### Searching films that contain gallium for a target electron affinity

Which of 12 films that contain gallium has an electron affinity of 4.0 eV, within 0.1 eV? We calculated the electron affinity for one candidate at a time with PBEsol in GPAW 26.7.0 with local orbitals. Relaxation of the structures had been done with PBE ahead of these runs.

From earlier calculations, the candidates have the following band gaps:

| candidate | crystal structure | film | band gap (eV) |
|---|---|---|---|
| Ga5SbP4(100) | Imm2 | 6.0 Å | 0.42 |
| GaInSb2(11-20) | P3m1 | 6.8 Å | 0.58 |
| Al5Ga3B2N10(11-20) | – | 8 Å, B at the surface | 2.11 |
| Ga5Sb3P2(110) | – | 11 Å, P at the surface | 0.15 |
| AlGaInAs3(010) | Imm2 | 6.2 Å | 0.29 |
| Sc2Al5Ga3N10(11-20) | – | 8 Å, Sc at the surface | 2.30 |
| GaAlN2(11-20) | – | 8 Å, Ga at the surface | 2.04 |
| Ga5Bi2Sb3(110) | – | 11 Å, Bi at the surface | 0.32 |
| AlGa2As2P(11-20) | P3m1 | 4.0 Å | 1.85 |
| Ga5Sb3As2(110) | – | 11 Å, As at the surface | 0.38 |
| Al5Ga3In2N10(11-20) | – | 8 Å, In at the surface | 1.25 |
| GaSb(110) | – | 11 Å, Sb at the surface | 0.43 |

Going by earlier results for films that contain gallium, candidates with a larger band gap should mostly have a smaller electron affinity, so the choice is made on that basis.

The search starts with AlGa2As2P(11-20), giving 3.6 eV. That is too low, so next is a crystal with a smaller band gap: Al5Ga3In2N10(11-20), at 1.25 eV. It gives 4.0 eV. This is the crystal sought, so the search ends here.